Here is the question. At which strain along [0001] under uniaxial stress does the band gap of In6WO12 (R-3) reach 3.46 eV, within 0.01 eV? We answer it with HSE06@PBE calculations in GPAW. All structures had already been relaxed with r2SCAN. The values here were calculated on those structures. Nothing between the listed points is computed. The available settings are 0, +1.2, +2.4 and +3.6 %.

Start with +3.6 %. The value comes out at 3.39 eV. At the extreme setting used first, the computed value is too low. The remaining settings lie on a single side, and +1.2 % is taken next. It gives 3.51 eV. A linear estimate from the last two points puts the target near +2.2 %. We run at +2.4 %, the closest available setting. That gives 3.45 eV. That result falls inside the tolerance. The search ends here, with three runs in total.